Target degree of spin polarisation near the Fermi level within crystals of space group Fm-3m

Among 8 crystals of space group Fm-3m, one with a degree of spin polarisation near the Fermi level of 69.31 % within 1.00 % is sought. r2SCAN+rVV10 calculations in the unnamed code, one candidate at a time. Below are the mean nearest-neighbour distances of all candidates, as calculated earlier.

| candidate | mean nearest-neighbour distance (Å) |
|---|---|
| TiCoF6 | 1.89 |
| MnFe7 | 2.59 |
| HfCoF6 | 2.00 |
| Fe7Cu | 2.56 |
| Fe7Ru | 2.60 |
| CoSnF6 | 1.97 |
| ZrCoF6 | 2.01 |
| Fe7Ni | 2.55 |

For crystals of space group Fm-3m, earlier results link a larger mean nearest-neighbour distance mostly to a lower degree of spin polarisation near the Fermi level. The choice of candidates follows this.

Starting with MnFe7: degree of spin polarisation near the Fermi level 63.73 %. Since the target is undershot, the next candidate is Fe7Ni, whose mean nearest-neighbour distance is smaller at 2.55 Å, and it returns 73.32 %. Above the target, so a larger mean nearest-neighbour distance is tried next. Fe7Cu, at 2.56 Å, gives 69.10 %. Close enough to 69.31 %, so this is the crystal sought.